### Effect of strain along [110] under uniaxial stress on the volume per atom of Ca2TiSiO6 (P4/mmm)

The target is a volume per atom of 10.47 Å³ for Ca2TiSiO6 (P4/mmm), within 0.01 Å³. To find the strain along [110] under uniaxial stress that gives it, runs with LAK in VASP 6.6.1 were made. Calculations can only be run at -0.5, 0, +0.5 and +1 %.

At 0 %, the first run gives 10.50 Å³.

So far the value is too high. Since stretching a crystal usually gives it more volume, the next setting lies on the side that corrects this, and -0.5 % gives 10.47 Å³. The target of 10.47 Å³ is met within the tolerance, and no further runs are needed.